**Finding a crystal with a chosen minimum direct gap among crystals that contain antimony**

The question is which of 10 crystals that contain antimony has a minimum direct gap of 0.996 eV, within 0.030 eV. The minimum direct gap is calculated for one candidate at a time with r2SCAN in the unnamed code. These calculations start from structures relaxed with rVV10.

The table gives the known mean atomic mass for every candidate.

<table>
<tr><th>candidate</th><th>structure</th><th>mean atomic mass (u)</th></tr>
<tr><td>SnSb2Te4</td><td>R-3m</td><td>124.7</td></tr>
<tr><td>GeSnSb4Te8</td><td>R-3m</td><td>121.4</td></tr>
<tr><td>In3GeSbS7</td><td>P3m1</td><td>63.6</td></tr>
<tr><td>Sb2Se3</td><td>Pnma</td><td>96.1</td></tr>
<tr><td>AlB2Sb3</td><td>Amm2</td><td>69.0</td></tr>
<tr><td>GeBi2Sb2Te7</td><td>P-3m1</td><td>135.6</td></tr>
<tr><td>ScGeSnSbSe5</td><td>P3m1</td><td>83.7</td></tr>
<tr><td>YGe2SbTe5</td><td>P3m1</td><td>110.4</td></tr>
<tr><td>Sc3GeSbS7</td><td>P3m1</td><td>46.1</td></tr>
<tr><td>ScGeSbTe4</td><td>R3m</td><td>107.1</td></tr>
</table>

The choice of candidate follows a rule for crystals that contain antimony. In earlier results, a higher mean atomic mass mostly came with a smaller minimum direct gap.

The search starts with Sc3GeSbS7. The result is 1.331 eV. The target is lower. Hence AlB2Sb3 is tried, whose mean atomic mass is higher at 69.0 u. Its value is 0.691 eV. The last two results, joined by a straight line, suggest a mean atomic mass of about 58.1 u. Among those left, In3GeSbS7 (63.6 u) is closest, and it gives 1.010 eV. This result meets the target of 0.996 eV. The search ends with this crystal.